**Choice of strain along [100] under uniaxial stress to reach a specified volume per atom for TiSiO4 (Cmmm)**

Using ABINIT with PBE, a series of runs is made to locate the strain along [100] under uniaxial stress at which the volume per atom of TiSiO4 (Cmmm) matches 9.447 Å³ to within 0.010 Å³. Runs may be carried out at 0, +0.8, +1.6 and +2.4 %, and at no other settings.

A first calculation at 0 % returns 9.323 Å³. It is known that stretching a crystal usually gives it more volume. With the present value too low, the search therefore moves to +0.8 %, which returns 9.374 Å³.

Fitting a straight line to the last two results puts the target at roughly +1.95 %. The closest setting that can be used is +1.6 %, and it gives 9.427 Å³. The change was in the right direction but too small. A run further along, at +2.4 %, gives 9.482 Å³. None of the available settings gives a result within tolerance. The nearest is +1.6 %, at 9.427 Å³. The target, 9.447 Å³, lies between the results for the neighbouring settings +1.6 % and +2.4 %, and a straight line between these reaches it at about +1.89 %.

For reference, the runs are summarised below in the sequence in which they were made.

| strain (%) | volume per atom (Å³) |
|---|---|
| 0 | 9.323 |
| 0.8 | 9.374 |
| 1.6 | 9.427 |
| 2.4 | 9.482 |